Finding a crystal with a given maximum zone-centre phonon frequency without LO shift among crystals that contain niobium

Goal: among 9 crystals that contain niobium, a crystal with a maximum zone-centre phonon frequency without LO shift of 678 cm⁻¹ (within 20 cm⁻¹). Each candidate was run singly with PBEsol in the unnamed plane-wave code. Known from previous calculations, the mean nearest-neighbour distance of the candidates was as follows.

\begin{tabular}{lr}
\hline
candidate & mean nearest-neighbour distance (Å) \\
\hline
TaNb3V2C6 (C2/m) & 2.136 \\
NbVMo (I4mm) & 2.667 \\
HfNbMoC (P-6m2) & 2.361 \\
Nb3CN2 (Amm2) & 2.084 \\
Nb3W (Fm-3m) & 2.802 \\
NbCu2Ir (P4/mmm) & 2.620 \\
NbW4 (R-3m) & 2.738 \\
Ti2Nb2CN3 (P4mm) & 2.113 \\
HfNbN (P4/nmm) & 2.169 \\
\hline
\end{tabular}

The next candidate was chosen using earlier results for crystals that contain niobium, in which a larger mean nearest-neighbour distance mostly came with a lower maximum zone-centre phonon frequency without LO shift.

Run 1 was on Nb3CN2. The maximum zone-centre phonon frequency without LO shift came to 725 cm⁻¹. Result too high. Moved to a larger mean nearest-neighbour distance with HfNbN (2.169 Å): 549 cm⁻¹. A straight line through the last two results put the target at a mean nearest-neighbour distance of about 2.107 Å. Of those left, Ti2Nb2CN3 came nearest (2.113 Å) and gave 635 cm⁻¹. The search ended without a match. The results so far and the rule guiding the search indicated that the wanted crystal should have a mean nearest-neighbour distance between 2.084 Å and 2.113 Å, but none of the untried candidates fell in that range. The closest result was that of Ti2Nb2CN3, at 635 cm⁻¹.